We look for a crystal with an effective hole mass of 2.8 mₑ, within 0.1 mₑ, among 16 crystals that contain carbon. Candidates are calculated one at a time with r2SCAN, using GPAW 26.7.0.

The table below lists the band gap of every candidate, taken from earlier calculations.

\begin{tabular}{lrr}
\hline
candidate & structure & band gap (eV) \\
\hline
SrLi4CS & P-6m2 & 0.541 \\
SrMgC2O6 & Pmc2\_1 & 5.089 \\
In4SeC2S & I-4 & 0.809 \\
Si5SnC6 & R3 & 2.754 \\
SiC & P-6m2 & 0.922 \\
MgAl2C2 & P-3m1 & 2.132 \\
Si3GeC2N8 & Pm & 2.030 \\
TiSiC2 & Pmc2\_1 & 0.791 \\
CaCN2 & R-3m & 4.009 \\
TiC & zinc blende & 0.699 \\
SnCN2 & R-3m & 0.522 \\
Si7SnC8 & Pm & 1.918 \\
HfSiC2 & Pmc2\_1 & 0.548 \\
Si2CO6 & C2 & 7.216 \\
Si4SnC5 & Imm2 & 1.234 \\
SiSn3C4 & P-43m & 1.954 \\
\hline
\end{tabular}

Since earlier results for crystals that contain carbon mostly pair a larger band gap with a larger effective hole mass, the band gap of each candidate serves as a guide to its effective hole mass. We start with SiSn3C4, which gives 0.5 mₑ. Since the value is too low, the next choice is Si2CO6, with a larger band gap of 7.216 eV. The result is 2.8 mₑ. That value is close enough to 2.8 mₑ, so this crystal is the one sought, found after two runs.